At which pressure does the lattice parameter a of Zn3Cd2Te4Se (R3m) reach 4.321 Å, within 0.003 Å? We answer this with PBEsol calculations in Quantum ESPRESSO 7.5. The setting can take the values 0, 0.5, 1, 1.5 and 2 GPa, and runs at intermediate settings are not possible.

We start at 0 GPa and obtain 4.349 Å. The current result is too high, and pressure usually shortens the lattice parameters. The search accordingly continues with 0.5 GPa and obtains 4.335 Å. A straight line through the last two runs reaches the target at about 1.00 GPa. The nearest available setting is 1 GPa, which gives 4.322 Å. The result is close enough to 4.321 Å, and no further runs are needed.

Table of runs to date, in the order performed:

```
pressure (GPa)  a (Å)
0               4.349
0.5             4.335
1               4.322
```